Task: among 13 crystals that contain titanium, find one with a band gap of 1.827 eV, within 0.080 eV. Each candidate is calculated in turn with PW91 in SIESTA 5.4.2.

The table below gives the mean nearest-neighbour distance for each candidate. The values come from earlier calculations.

| candidate | structure | mean nearest-neighbour distance (Å) |
|---|---|---|
| Ca2Ti2SO5 | Amm2 | 2.01 |
| La2HfTiO7 | Imma | 2.11 |
| Rb2Ti2Cu2PN3 | Fmm2 | 2.22 |
| TiCrAsC | R3m | 2.19 |
| BaSrTi2O6 | P4/mmm | 2.15 |
| TiRh3 | Cu3Au type | 2.72 |
| Zr3HfTi2N4 | Cm | 2.16 |
| TiCu | P4/nmm | 2.60 |
| Ba2TiPbO6 | Fm-3m | 2.20 |
| Ba2SrTi3O9 | P4mm | 2.09 |
| TiCu | P4/mmm | 2.72 |
| TiSe | WC type | 2.63 |
| Sr2TiSnO6 | Pmm2 | 2.11 |

Earlier results for crystals that contain titanium help here. In these, the band gap is mostly smaller when the mean nearest-neighbour distance is larger.

Start with TiSe. The result is 0.000 eV. This is too low, so we need a smaller mean nearest-neighbour distance. TiCrAsC has 2.19 Å. Its result is 0.000 eV. Too low. Next is Ca2Ti2SO5, whose mean nearest-neighbour distance is smaller (2.01 Å). The result is 1.861 eV. This is the crystal we were looking for.